Search over biaxial strain in the (0001) plane for a target c-axis lattice thermal conductivity at 300 K of MgCd2S3 (P3m1)

I searched for the biaxial strain in the (0001) plane that gave MgCd2S3 (P3m1) a c-axis lattice thermal conductivity at 300 K of 7.8 W/(m K) within 0.1 W/(m K), calculating each setting with PBEsol in VASP. I was limited to runs at 0, +1.2, +2.4 and +3.6 %, so no intermediate settings were tried.

My first run was at 0 %. It gave 8.5 W/(m K). The result from the first run, made at an end setting, was too high. Because no setting existed past that end, the search could only continue in one direction, and +2.4 % gave 7.8 W/(m K). The result was within the tolerance, which ended the search after two runs.